# Reaching a target volume per atom in LuNiSb (half-Heusler) through the pressure

The question is at which pressure the volume per atom of LuNiSb (half-Heusler) reaches 19.355 Å³, within 0.060 Å³. I answered it with PBEsol calculations in CP2K 2026.2. The set of possible settings is fixed: 0, 2, 4 and 8 GPa.

The first run is at 0 GPa and gives 20.027 Å³. So far the value is too high. The next setting follows from the fact that pressure lowers the volume per atom, which points to 4 GPa. Its result is 19.339 Å³. That meets the target within the tolerance, and the search ends there.